The question here is at which strain along [001] under uniaxial stress the transverse strain of TiAg (P4/nmm) reaches −0.546 %, within 0.060 %. We'll answer it with LDA calculations in VASP. The runs are limited to -1.5, -0.75, +0.75 and +1.5 %, with nothing in between.

The first run, at +0.75 %, gives −0.285 %.

The value so far is too high, and we know that a crystal that is stretched in one direction usually shrinks across it. That points us to +1.5 %, which gives −0.577 %.

This is close enough to −0.546 %, within the tolerance, so the search is done after two runs.